Our target is a lattice parameter a of 3.0864 Å for TaMo3N4 (R-3m), within 0.0010 Å. We vary the pressure and calculate each setting with PBE in VASP. We treat the settings as a discrete list: 0, 3, 6 and 12 GPa. A run at any value outside this list is not possible.

A first calculation at 6 GPa gives 3.0746 Å. So far the result is too low. We know that pressure usually shortens the lattice parameters. This points us to 3 GPa, and the run there gives 3.0823 Å. A straight line through the last two runs reaches the target at about 1.4 GPa. The nearest available setting is 0 GPa, which gives 3.0895 Å. No available setting meets the tolerance. The target of 3.0864 Å falls between 0 GPa and 3 GPa, of which 0 GPa comes closer with 3.0895 Å. Interpolating linearly between them, we expect the target at roughly 1.3 GPa.